Search over biaxial strain in the (11-20) plane for the target density of GaAsO4 (P3_121)

At what biaxial strain in the (11-20) plane does the density of GaAsO4 (P3_121) reach 3.970 g/cm³, within 0.020 g/cm³? Calculations with MACE-MPA-0 in MACE were used to find out. Bear in mind that we can only look at -3, -1.5, 0, +1.5 and +3 %, since those are the settings for which runs can be done here.

A first calculation at 0 % yields 3.813 g/cm³.

The value so far is too low. Since stretching a crystal usually lowers its density, the next setting to try is −3 %, which gives 3.973 g/cm³. That meets the target within the tolerance, which ends the search after two runs.